Target: a maximum zone-centre phonon frequency without LO shift of 498.91 cm⁻¹, within 20.00 cm⁻¹. Candidates: 13 crystals that contain aluminium. Each is calculated in turn with MACE-MPA-0, using MACE.

Known mean nearest-neighbour distances of the candidates, from earlier calculations:

```
candidate	mean nearest-neighbour distance (Å)
Al4As3P (Cm)	2.428
GaAlSb2 (Pmc2_1)	2.683
Ti4CrAlN2 (P-6m2)	2.254
NbAlPb2O6 (P4/mmm)	2.118
Hf2Al2O7 (C2/m)	1.818
Li4AlCu2Ag (R-3m)	2.588
Al2CuRu3 (P4/mmm)	2.588
ScAl6GaN8 (C2/m)	2.027
V3Al3N8 (P-6)	1.799
Zr3Al3Cu2Rh (P-62m)	2.627
AlRe3 (R-3m)	2.652
Al2Cd3SnO8 (Cm)	1.998
Al2MoB2 (Imm2)	2.002
```

The choice uses a trend from earlier results for crystals that contain aluminium: where the mean nearest-neighbour distance is larger, the maximum zone-centre phonon frequency without LO shift is mostly lower.

1. Zr3Al3Cu2Rh is calculated first and gives 294.24 cm⁻¹.
2. Too low, so next a crystal with a smaller mean nearest-neighbour distance: Ti4CrAlN2, at 2.254 Å. It gives 503.70 cm⁻¹.

The search is over: this is the crystal sought. Total: two runs.